# Crystals of three elements: looking for a chosen mean nearest-neighbour distance

The aim is to find, among 13 crystals of three elements, one whose mean nearest-neighbour distance is 1.956 Å to within 0.030 Å. Each candidate is calculated in turn with PET-OMAD-S, using UPET 0.3.1.

We already have the mean atomic mass for all candidates, as listed below.

| candidate | mean atomic mass (u) |
|---|---|
| Ta2GaC (P6_3/mmc) | 110.91 |
| Y3GaN4 (P-43m) | 49.06 |
| Mg6Sb3As (Cm) | 58.60 |
| Hf3NbN4 (Pm-3m) | 85.55 |
| MgZn5O6 (C222) | 37.27 |
| InB2N3 (P3m1) | 29.74 |
| Al2GaAs3 (Cmc2_1) | 58.08 |
| ScZrN2 (P4/mmm) | 41.05 |
| Zr2CN (Imma) | 52.12 |
| Ba2Cl3F (Pn-3m) | 66.67 |
| LaGa2Ni (Cmmm) | 84.26 |
| TiCdAs2 (R3m) | 77.53 |
| MgCdTe2 (P3m1) | 97.98 |

Among crystals of three elements, a higher mean atomic mass has mostly gone with a larger mean nearest-neighbour distance in earlier results. We use that to guide the choice.

We start with InB2N3, which gives a mean nearest-neighbour distance of 1.620 Å. Below the target. Y3GaN4 has a higher mean atomic mass, 49.06 u, and gives 2.116 Å. The linear estimate from the last two results is a mean atomic mass of about 42.83 u. We take ScZrN2, at 41.05 u the nearest one left, and get 2.246 Å. This time the rule of thumb did not hold: ScZrN2 took us further from the target. So the mean atomic mass is not all that matters here. The search goes on. Being too high, this points towards a lower mean atomic mass. The candidate MgZn5O6, with a mean atomic mass of 37.27 u, gives 1.971 Å. This crystal meets the requirement, which finishes the search after four runs.